# Search over strain along [0001] under uniaxial stress for a chosen transverse strain of Ga2In2SbAs3 (R3m)

Runs with GFN1-xTB in tblite are used to find the strain along [0001] under uniaxial stress at which Ga2In2SbAs3 (R3m) reaches a transverse strain of 0.522 %. A deviation of up to 0.050 % is accepted. Calculations are available only at -1.5, -0.75, +0.75 and +1.5 %.

The starting point is +0.75 %. There the value is −0.243 %. A result that is too low calls for a change of setting. The change is chosen because a crystal that is stretched in one direction usually shrinks across it. −0.75 % is taken next. It yields 0.248 %.

The last two runs define a straight line. It meets the target at about −1.59 %. The next run is at −1.5 %, the nearest available setting, and gives 0.501 %. The result matches the target of 0.522 % within the tolerance. No further run is needed.

For reference, the following table gives every run in the order in which it was made.

```
strain (%),transverse strain (%)
0.75,-0.243
-0.75,0.248
-1.5,0.501
```